### The band gap of crystals of space group Fd-3m: a screening study

Here the question is which of 12 crystals of space group Fd-3m reaches a band gap of 5.249 eV, give or take 0.200 eV. The band gap is computed for one candidate at a time, with GLLB-SC in GPAW 26.7.0. The structures were not relaxed with the method used for these calculations. They come from an earlier relaxation with PBE. For all candidates, the mean atomic mass is known in advance:

```
candidate  mean atomic mass (u)
Hf3N4                     84.50
Ge3N4                     39.13
HfS2                      80.87
SnSe2                     92.22
Si3N4                     20.04
NaAlO2                    20.49
AlTlO2                    65.84
SrSnSe2                   91.07
SnS2                      60.94
Sn3N4                     58.88
GeO2                      34.88
KAlO2                     24.52
```

Earlier results for crystals of space group Fd-3m show that those with a higher mean atomic mass mostly have a smaller band gap, and we use this to guide the choice.

The search begins with HfS2, for which the band gap is 1.670 eV. The result is too low. Going to a lower mean atomic mass leads us to GeO2 (mean atomic mass 34.88 u), with a result of 5.317 eV. This matches the target of 5.249 eV within the tolerance, so this crystal is the one we were looking for, found after two runs.